This section identifies which of 9 crystals of two elements has a c-axis Drude plasma energy of 8.83 eV, within 0.30 eV. We calculated candidates one by one with PBE+rVV10L in VASP.

For each candidate, the volume per atom is known from earlier calculations, as shown in the following table.

| candidate | structure | volume per atom (Å³) |
|---|---|---|
| AlCu | P4/mmm | 13.5 |
| NbC | WC type | 11.6 |
| NbB2 | P6/mmm | 9.2 |
| TaB2 | P6/mmm | 9.2 |
| AlNi | CsCl type | 12.0 |
| NbP | WC type | 15.9 |
| MoB2 | P6/mmm | 8.8 |
| TiAl | P4/mmm | 16.1 |
| TaAl3 | I4/mmm | 15.9 |

The choice of candidates followed a trend from earlier results for crystals of two elements. In these, the c-axis Drude plasma energy mostly falls as the volume per atom rises.

For TiAl, the first candidate, the c-axis Drude plasma energy is 4.45 eV. The value is too low. The next candidate, NbC, has a smaller volume per atom of 11.6 Å³ and gives 5.05 eV. The result falls short of the target. MoB2, with its smaller volume per atom of 8.8 Å³, gives 8.76 eV. With 8.76 eV, MoB2 meets the target. This took three runs.